This entry searches 8 point defects in crystals that contain niobium for one with a defect formation energy of 4.690 eV, within 0.300 eV. Candidates are calculated one by one with PBEsol in the unnamed code.

Known maximum shift of a host atom, taken from earlier calculations, per candidate:

| candidate | crystal structure | defect | max. shift of a host atom (Å) |
|---|---|---|---|
| Ta2Nb4C3 | Cm | Ta vacancy (site 2 of 2), cell of 26 atoms | 0.09 |
| K2TaNbO6 | Cm | K vacancy (site 1 of 2), cell of 29 atoms | 0.12 |
| Ba2NbGaO6 | P4/mmm | Nb-on-Ga antisite, cell of 40 atoms | 0.10 |
| La3NbO7 | Cmcm | Nb vacancy, cell of 43 atoms | 0.39 |
| NbMoN2 | P-6m2 | N vacancy, cell of 35 atoms | 0.08 |
| Ti3NbSi3Ge | Pm | Si vacancy (site 2 of 3), cell of 31 atoms | 0.11 |
| TaNb3Al12 | P2/m | Ta-on-Al antisite (site 3 of 6), cell of 32 atoms | 0.06 |
| TiNbAl12W2 | Pmmm | Nb-on-W antisite, cell of 32 atoms | 0.02 |

For point defects in crystals that contain niobium, maximum shift of a host atom and defect formation energy mostly rise together: a larger maximum shift of a host atom, a higher defect formation energy. This guides which candidate comes next.

The Ta-on-Al antisite in TaNb3Al12 is calculated first. It gives 1.818 eV.

Below the target. A larger maximum shift of a host atom is needed, so the Si vacancy in Ti3NbSi3Ge comes next, with 0.11 Å. Its result is 2.386 eV.

Too low. Next is a crystal with a larger maximum shift of a host atom, the K vacancy in K2TaNbO6 at 0.12 Å. Result: 4.510 eV.

This crystal meets the target. Done.